The aim was to find the strain along [0001] under uniaxial stress at which the phonon-limited hole mobility at 300 K across the stress of TiSi2C3 (P3m1) came to 138 cm²/(V s), within 1 cm²/(V s). The runs used r2SCAN in VASP. Mobilities combine HSE06 bands (VASP) with GGA electron–phonon couplings (Quantum ESPRESSO). Only a fixed set of settings was available for the simulations: -3, -2, -1 and 0 %.

The first run, at 0 %, gave 127 cm²/(V s).

The first run had used the setting at one end of the range, and its value came out too low. That left only settings on one side, so the next run used -2 %, which gave 138 cm²/(V s). The run at -2 % gave 138 cm²/(V s), close enough to 138 cm²/(V s), and the search ended after two runs.